Mean nearest-neighbour distance of Ti4WC5 (R-3m) as a function of biaxial strain in the (0001) plane

Here the mean nearest-neighbour distance of Ti4WC5 (R-3m) should come out at 2.1236 Å, within 0.0010 Å. The unknown is the biaxial strain in the (0001) plane. We search for it with PBEsol runs in VASP. Bear in mind that the runs are limited to -2.25, -1.5, -0.75 and 0 %.

The first run is at -0.75 %. It gives 2.1389 Å. The result so far is too high. Physics gives a guide here: stretching a crystal usually moves its atoms apart. Following it, we choose -1.5 % and obtain 2.1313 Å. From the last two runs, a linear estimate gives roughly -2.26 %. The closest setting we can use is -2.25 %. There the value is 2.1238 Å. The result falls within the tolerance. No further runs are needed.